The question is which of 8 crystals of space group Cmmm that contain sulfur has a shear modulus of 29.1 GPa, within 3.0 GPa. Candidates were calculated one after another with SevenNet-0 using SevenNet 0.13.0.

The volume per atom of each candidate, as known from earlier calculations, is listed in the following table.

```
candidate,volume per atom (Å³)
ZrHfS2O2,17.252
Ge3SnS4,21.377
W2SO9,13.656
Te2SO9,13.451
Na2YS2F,21.905
NbSO,15.771
FePb3S4,23.786
Mg3ZnS2O2,14.090
```

Earlier results for crystals of space group Cmmm that contain sulfur show that those with a larger volume per atom mostly have a lower shear modulus. This relation was used to guide the choice of candidates.

A value of 21.9 GPa was obtained for the first candidate, FePb3S4. This result is too low, so a candidate with a smaller volume per atom was taken next: Na2YS2F, with a volume per atom of 21.905 Å³. It gave 22.0 GPa. A crystal with a smaller volume per atom was needed after this low value, and Ge3SnS4, at 21.377 Å³, was calculated, giving 27.1 GPa. This crystal is thus the one that was looked for, and no further candidates were calculated.